Finding the share of Al replaced by Sc that gives Al3GaO6 (R3) the wanted volume per atom

The task is to find out at which share of Al replaced by Sc the volume per atom of Al3GaO6 (R3) equals 10.123 Å³, within 0.100 Å³, using calculations with PBEsol in Quantum ESPRESSO 7.5. The available settings are 0, 33.3, 66.7 and 100 %, and runs can only be done at these values.

At 0 %, the first calculation gives 8.860 Å³. Here is what we know so far: the first run used the end of the range, and its value is too low. The remaining settings all lie on one side of it. Trying 33.3 % next, we get 9.582 Å³. A straight line through the last two runs reaches the target at about 58 %. The nearest setting available is 66.7 %, and it gives 10.184 Å³. We have hit the target of 10.123 Å³ closely enough, so no more runs are needed. In total the search took three runs.

Below you will find all of the runs above, listed in the order in which they were done.

```
share replaced (%)	volume per atom (Å³)
0	8.860
33.3	9.582
66.7	10.184
```